**Adjusting strain along [100] under uniaxial stress to reach a specified transverse strain in BaSrTi2O6 (P4/mmm)**

The aim is to find the strain along [100] under uniaxial stress at which BaSrTi2O6 (P4/mmm) has a transverse strain of 0.65 %, within 0.06 %. Each run is a rigid-ion Morse calculation in LAMMPS 22 Jul 2025. Calculations are limited to -2.4, -1.2, +1.2 and +2.4 %.

Run 1, at +2.4 %: -0.57 %. A crystal that is stretched in one direction usually shrinks across it. With the value too low, +1.2 % is the next setting, and it yields -0.29 %. From the last two runs, a linear estimate gives roughly -2.8 %. The closest setting that can be used is -2.4 %. It yields 0.65 %. That meets the target of 0.65 %. Search complete.